This page tracks a search for the thickness of a film with (110) faces that brings the minimum direct gap of LiAgTe (half-Heusler) to 1.48 eV within 0.02 eV, with each run done in CP2K 2026.2 at the PBE+D3(BJ) level. The geometries were taken from an earlier relaxation with PBEsol. Runs are only possible at the following settings: 4.6, 6.9, 9.2 and 11.5 Å.

At 11.5 Å, the first calculation yields 1.15 eV. Since the extreme setting we began with gave a value that was too low, the search could only proceed in one direction. Running 6.9 Å next gave 1.44 eV. That moved in the right direction without reaching the target, so we continue to 4.6 Å and get 1.48 eV. This meets the tolerance, and the search is finished.

Below, each run mentioned in the text appears once, in the same order as it was made.

| thickness (Å) | minimum direct gap (eV) |
|---|---|
| 11.5 | 1.15 |
| 6.9 | 1.44 |
| 4.6 | 1.48 |